**Finding a target band gap among crystals that contain titanium**

The runs below search 11 crystals that contain titanium for one whose band gap is 3.42 eV, allowing 0.10 eV either way. Each run covers one candidate and uses r2SCANh in VASP 6.6.1. All crystal structures in this set come from an earlier relaxation with PBEsol.

Each candidate's mean atomic mass was available from the start and is listed below.

| candidate | structure | mean atomic mass (u) |
|---|---|---|
| TiO2 | P6_3/mmc | 26.6 |
| PbTiO3 | cubic perovskite | 60.6 |
| Ti4Pt4Sn3Pb | P-43m | 127.9 |
| BaSrTi2O6 | R3m | 41.7 |
| Sr2HfTiO6 | P4/m | 49.8 |
| TiO2 | P4_2/nmc | 26.6 |
| BaTiO3 | Amm2 | 46.6 |
| ZrHfTi2O8 | Imm2 | 41.1 |
| TiSiO4 | F-43m | 23.3 |
| TiCoBi | half-Heusler | 105.3 |
| Ba4ZrTiSn2O12 | I4/mmm | 55.9 |

Among crystals that contain titanium, earlier results suggest that the band gap mostly falls as the mean atomic mass rises. The search uses this to choose the next candidate.

The search starts with PbTiO3, whose band gap turns out to be 2.62 eV.

That is below the target. The next candidate therefore has a lower mean atomic mass: ZrHfTi2O8, at 41.1 u, which gives 3.65 eV.

By a linear estimate from the last two results, the target corresponds to a mean atomic mass near 45.5 u. The closest remaining candidate is BaTiO3 (46.6 u), which yields 3.37 eV.

With 3.37 eV, BaTiO3 reaches the target of 3.42 eV after three runs.